To locate the strain along [1-100] under uniaxial stress giving a minimum direct gap of 1.353 eV (within 0.010 eV) for W4Se7S (P3m1), a series of HSE06@PBE calculations was run in GPAW 26.7.0. All crystal structures had been relaxed with PBE+D3(BJ) before these calculations. The grid of settings comprised 0, +1.2, +2.4 and +3.6 % only.

The first run, at +2.4 %, gave 1.432 eV.
The value was too high. To establish which way to proceed, a second run was carried out at 0 %, with the result 1.583 eV.
According to a linear estimate based on the last two runs, the target lay at about +3.7 %. The next run was therefore made at +3.6 %, giving 1.356 eV.
This lay close enough to the target of 1.353 eV, and the search stopped after three runs.

Each calculation reported in this section appears in the table below, in the order in which it was run.

| strain (%) | minimum direct gap (eV) |
|---|---|
| 2.4 | 1.432 |
| 0 | 1.583 |
| 3.6 | 1.356 |